**Finding the biaxial strain in the (10-10) plane that gives YScO3 (P6_3/mmc) a chosen band gap**

At what biaxial strain in the (10-10) plane does the band gap of YScO3 (P6_3/mmc) come to 3.259 eV, within 0.004 eV? Calculations with revPBE in GPAW answer this. Before these calculations, all structures were relaxed with PBE. The available settings are limited to -1.2, 0, +1.2 and +2.4 %.

The first run, at 0 %, gives 3.322 eV.

Since the value is too high and one run shows no direction, we add a run at -1.2 %. It comes out at 3.348 eV.

Drawing a straight line through the last two results, we expect the target near +2.9 %. We take the closest available setting, +2.4 %, and get 3.261 eV.

The result falls within the tolerance, so the search is finished after three runs.